I ran PET-MAD-S 1.6 in UPET 0.3.1 to find the strain along [100] under uniaxial stress at which Si2Ge (Cm) reaches a transverse strain of 0.4 %. The tolerance was 0.1 %. The runs are limited to -2, -1, +1 and +2 %.

At -1 %, the first result is 0.2 %. The current value is too low. The relevant fact here is that a crystal that is stretched in one direction usually shrinks across it. Following it, the next setting is -2 %. That run gives 0.5 %. That is close enough to the target of 0.4 %, and I stopped there. For exactly 0.4 %, interpolation between the runs gives about -1.67 %.